Among 10 crystals of three elements, one with an elastic constant C11 of 116 GPa (tolerance 9 GPa) is sought. Each candidate is calculated in turn at the PET-OMAD-S level in UPET. Values of volume per atom for each candidate, from earlier calculations, are listed below.

\begin{tabular}{lrr}
\hline
candidate & structure & volume per atom (Å³) \\
\hline
YScN2 & R3m & 16.0 \\
AlCuSe2 & I-42d & 21.3 \\
Pb2NCl & R-3m & 22.1 \\
Hf2TiC3 & P-3m1 & 11.5 \\
CsCdF3 & cubic perovskite & 17.8 \\
ZnCdSe2 & P3m1 & 25.2 \\
Y2MgSe4 & spinel & 27.4 \\
HfMoSi & P-62m & 16.1 \\
TaNbSi2 & R-3m & 16.6 \\
CdPbSe2 & P3m1 & 32.9 \\
\hline
\end{tabular}

Among crystals of three elements, a larger volume per atom has mostly been found together with a lower elastic constant C11 in earlier results. This trend is used to select candidates.

1. First run: Pb2NCl, with an elastic constant C11 of 81 GPa.
2. Too low. Moving to a smaller volume per atom, the next run is CsCdF3 (volume per atom 17.8 Å³), with a result of 110 GPa.

This crystal is the one sought, and the search ends.